The aim here is to find which of 13 crystals of four elements has a minimum direct gap of 1.712 eV within 0.100 eV, calculating the minimum direct gap with PBE in VASP for one candidate at a time. Previous calculations supply the mean nearest-neighbour distance for all candidates, listed in the table that follows.

| candidate | mean nearest-neighbour distance (Å) |
|---|---|
| Sc2GaIn3N6 (Cm) | 2.223 |
| HfSi2SnO8 (Cmmm) | 1.857 |
| Si3GeSn2N8 (C2) | 1.804 |
| YAl2BiO6 (R32) | 1.999 |
| Zn3Cd2TeSe4 (Imm2) | 2.575 |
| MgPb2Se2S (P-3m1) | 2.899 |
| TlAg2AsO4 (I-42m) | 2.046 |
| BaLiGaF6 (P312) | 2.026 |
| ZrHf2TiO8 (C222) | 2.018 |
| NaLaHf2Se6 (Amm2) | 2.680 |
| Sc2TiGeO7 (Cmc2_1) | 1.911 |
| LaAl2AsO6 (R32) | 1.986 |
| YGa2BN4 (Pm) | 1.816 |

Since earlier results for crystals of four elements mostly pair a larger mean nearest-neighbour distance with a smaller minimum direct gap, candidates were chosen with this in mind.

Starting with YGa2BN4, the calculation yields 1.933 eV. The value is too high, which points to a crystal with a larger mean nearest-neighbour distance, and HfSi2SnO8, whose mean nearest-neighbour distance is 1.857 Å, yields 2.567 eV. Contrary to the rule of thumb, HfSi2SnO8 takes the value further from the target, which shows that the mean nearest-neighbour distance does not decide everything, and the search continues. Being too high, the result leads to TlAg2AsO4, a candidate with a larger mean nearest-neighbour distance of 2.046 Å. Its calculation gives 1.703 eV. This is the crystal the search was looking for, so no further candidates were examined.